Searching among crystals of space group Pm for a chosen band gap

A band gap of 2.944 eV, within 0.060 eV, is the target. The 12 candidates are crystals of space group Pm, and each is calculated individually with optB88-vdW in SIESTA 5.4.2. Each crystal structure had first been relaxed using PBE.

The following table lists the mean atomic mass, which is known for every candidate.

```
candidate   mean atomic mass (u)
AlGa3In2P6                  54.3
AlGa2BN4                    29.2
AlIn5P6                     65.6
AlGa5P6                     46.8
AlGa2In3P6                  58.1
Si2GeSn3N8                  42.6
CdNi3Ge4O8                  44.2
CoIr                       125.6
Mg3CdGe4O8                  37.7
CdCu3Ge4O8                  45.1
CoNi3Si4                    43.4
CoIr3Si4                    93.5
```

The choice of candidates rests on earlier results for crystals of space group Pm. In these, the band gap is mostly smaller where the mean atomic mass is higher.

The first calculation is for CoIr3Si4. It yields a band gap of 0.000 eV. A result that is too low calls for a lower mean atomic mass. The candidate AlGa2BN4 has 29.2 u. It yields 2.936 eV. The target was 2.944 eV, and this result lies within the tolerance. This crystal is therefore the one that was sought.